**Finding the share of Sb replaced by As that gives GaInSb2 (R3m) the wanted maximum zone-centre vibration frequency**

Problem: at which share of Sb replaced by As does the maximum zone-centre vibration frequency of GaInSb2 (R3m) reach 203.85 cm⁻¹, to within 2.00 cm⁻¹? We answer this with PET-MAD-S 1.6 calculations in UPET. Keep in mind that calculations are available only at 0, 16.7, 66.7, 83.3 and 100 %, so the answer has to be one of these settings.

The first run, at 83.3 %, gives 240.20 cm⁻¹. The value is above the target. With only one point we cannot yet tell the direction, so we try 16.7 %, which gives 223.54 cm⁻¹. Since the last step helped but did not reach the target, we push on to 0 % and get 204.05 cm⁻¹. That is close enough to the target of 203.85 cm⁻¹, and the search ends after three runs.